Zr2HfTiO8 (C222): which strain along [001] under uniaxial stress gave the minimum direct gap we were after

We used CP2K with PBE to work out which strain along [001] under uniaxial stress gave Zr2HfTiO8 (C222) a minimum direct gap of 2.974 eV, allowing 0.005 eV either way. Before any of this, the crystal structures had been relaxed with PBEsol. Only the settings -1.6, -0.8, 0, +0.8 and +1.6 % are admissible for the calculations.

To begin with we ran at 0 %, and the result was 3.028 eV. That was too high, and from one run we could not tell which way to move, so we ran a second one at +0.8 %. It gave 3.002 eV. Going by a straight line through the two latest results, the target sat at roughly +1.66 %. The closest setting on offer was +1.6 %, which came out at 2.975 eV. This result was close enough to the target of 2.974 eV, and the search ended after three runs.